The question is at which pressure the lattice parameter c of MgCo4Ge (P-6m2) comes to 4.78 Å, within 0.01 Å. The runs use PBE in VASP. The available settings are 0, 5, 10 and 15 GPa. No other setting can be run.

First run at 0 GPa. Result: 4.91 Å. The value so far is too high. Since pressure usually shortens the lattice parameters, the next setting is 5 GPa. It gives 4.86 Å. The last two runs define a straight line. It meets the target near 13.0 GPa. The closest setting is 15 GPa, which gives 4.78 Å. This is within the tolerance. The search ends.